We vary the biaxial strain in the (0001) plane for SiO2 (P6_222). The goal is a strain normal to the plane of -1.282 %, within 0.200 %. The calculations use PBEsol in Quantum ESPRESSO 7.5. Only a fixed set of settings is available. These are -2, -1, +1 and +2 %.

The first run is at -2 %. It gives 2.341 %.
So far the result is too high. Since a crystal that is stretched in a plane usually gets thinner across it, we move to +1 %. The result is -1.214 %.
This value is close enough to the target. No further runs are needed.